The task: among 10 crystals that contain aluminium, find one with a minimum direct gap of 1.351 eV, within 0.080 eV. Each candidate is calculated in turn with PBE in Quantum ESPRESSO. The table lists the known mean atomic mass of each candidate:

```json
[
  {"candidate": "ZnAl2Se4", "structure": "spinel", "mean atomic mass (u)": 62},
  {"candidate": "AlInB2N4", "structure": "R3m", "mean atomic mass (u)": 27},
  {"candidate": "Al2In4AsP5", "structure": "Pm", "mean atomic mass (u)": 62},
  {"candidate": "LiAlO2", "structure": "P4_12_12", "mean atomic mass (u)": 16},
  {"candidate": "Al4C3", "structure": "R-3m", "mean atomic mass (u)": 21},
  {"candidate": "ScAl5N6", "structure": "R32", "mean atomic mass (u)": 22},
  {"candidate": "AlGaBSb3", "structure": "C222_1", "mean atomic mass (u)": 79},
  {"candidate": "Al2GaN3", "structure": "Immm", "mean atomic mass (u)": 28},
  {"candidate": "Sc4AlN5", "structure": "C2/m", "mean atomic mass (u)": 28},
  {"candidate": "MgAl2SnO6", "structure": "R32", "mean atomic mass (u)": 29}
]
```

For crystals that contain aluminium, earlier results help. When the mean atomic mass is higher, the minimum direct gap is mostly smaller. The choice follows this trend.

1. The first candidate is AlGaBSb3. Its minimum direct gap comes out at 0.509 eV.
2. Too low. We move to a lower mean atomic mass and pick ZnAl2Se4 (62 u). The result is 1.426 eV.

It meets the tolerance. This crystal is the answer, found after two runs.